At what biaxial strain in the (001) plane does NiPdRh4S8 (F-43m) arrive at a strain normal to the plane of -3.3 %, give or take 0.3 %? The search below answers this with PET-OMat-S calculations in UPET. Runs are available at -2.4, -1.2, +1.2 and +2.4 % and at no other settings.

The search begins at +1.2 %, where the result is -1.6 %. So far the result is too high. Physics offers a guide here: a crystal that is stretched in a plane usually gets thinner across it. Following that hint, the next run uses +2.4 % and yields -3.2 %. The result of -3.2 % at +2.4 % lies within the tolerance, so the search stops here.